Which of 15 crystals of three elements comes to an effective hole mass of 0.84 mₑ, within 0.09 mₑ, was determined through successive PBE+D3(BJ) calculations in CP2K 2026.2, one candidate per run.

Values of the band gap from earlier calculations are available for all candidates and are given in the table.

\begin{tabular}{lrr}
\hline
candidate & structure & band gap (eV) \\
\hline
GaAlP2 & R3m & 1.61 \\
KIF2 & R-3m & 2.40 \\
Sr2TeO & R-3m & 0.94 \\
GaAl3N4 & P-43m & 3.47 \\
BaAg2S2 & P-3m1 & 0.85 \\
AlGa2As3 & C222 & 0.83 \\
SrIF & P4/nmm & 4.41 \\
Al3InN4 & P3m1 & 1.39 \\
Li3PSe4 & I-42m & 1.72 \\
SnSiO4 & C2 & 2.46 \\
In6Se5S & Cm & 0.36 \\
Sr4H7F & P-43m & 1.54 \\
Al4As3P & P-4m2 & 1.41 \\
InAlN2 & P-4m2 & 1.13 \\
K3TeF & Pm-3m & 2.52 \\
\hline
\end{tabular}

Among crystals of three elements, a larger band gap has in earlier results mostly gone with a larger effective hole mass, which served as a guide in choosing the next candidate. The initial candidate, BaAg2S2, has a calculated effective hole mass of 0.34 mₑ. Since the value falls short of the target, the next candidate is Al3InN4, whose band gap is larger at 1.39 eV. Its result is 0.72 mₑ. A linear estimate from the two latest results places the target near a band gap of 1.56 eV. The nearest remaining crystal is Sr4H7F (1.54 eV), which yields 0.43 mₑ. The result for Sr4H7F moved away from the target, contrary to the rule of thumb, which shows that the band gap is not the only factor. Since the value falls short of the target, the next candidate is Li3PSe4, whose band gap is larger at 1.72 eV. Its result is 0.88 mₑ. Its result meets the target of 0.84 mₑ within the tolerance, which identifies it as the crystal sought.